Finding a crystal with a set maximum zone-centre phonon frequency without LO shift among crystals that contain boron

The target is a maximum zone-centre phonon frequency without LO shift of 681.1 cm⁻¹, within 20.0 cm⁻¹. The candidates are 10 crystals that contain boron. Each run uses PBE in the unnamed plane-wave code on one candidate. The mean nearest-neighbour distance of each candidate is known from earlier calculations. The table lists these values.

```
candidate  structure  mean nearest-neighbour distance (Å)
B6P             R-3m                               1.7690
TaBC2            R3m                               1.7973
YSc3BN5          R3m                               2.1930
VBC2             R3m                               1.7414
YInB2N4           Cm                               1.6853
InBPN           P3m1                               1.8280
AlGaBAs3        P3m1                               2.2855
MgSnB2O6         R-3                               1.5321
NbBC2            R3m                               1.7817
Y2ScBN4       I4/mmm                               1.9641
```

The choice of candidates is guided by earlier results. For crystals that contain boron, those with a larger mean nearest-neighbour distance mostly have a lower maximum zone-centre phonon frequency without LO shift.

1. A first calculation for MgSnB2O6 yields a maximum zone-centre phonon frequency without LO shift of 1206.8 cm⁻¹.
2. This result is too high. A crystal with a larger mean nearest-neighbour distance is therefore next. This is YSc3BN5, with a mean nearest-neighbour distance of 2.1930 Å. It gives 690.6 cm⁻¹.

The tolerance is met. The search ends after two runs.